This section determines the pressure at which the minimum direct gap of LaScAl2O6 (P4/mmm) reaches 2.587 eV, within 0.006 eV, using PBE calculations in FLEUR. Runs can be carried out at 0, 5, 10 and 15 GPa, and at no other setting.

A first calculation at 0 GPa yields 2.473 eV. The value from the first run, made at the end of the available range, is too low. The search accordingly moves to the settings that remain on one side, beginning with 5 GPa, which gives 2.514 eV.

The last two runs, joined by a straight line, point to roughly 13.9 GPa. At 15 GPa, the closest setting that can be used, the result is 2.585 eV. This satisfies the tolerance, which concludes the search.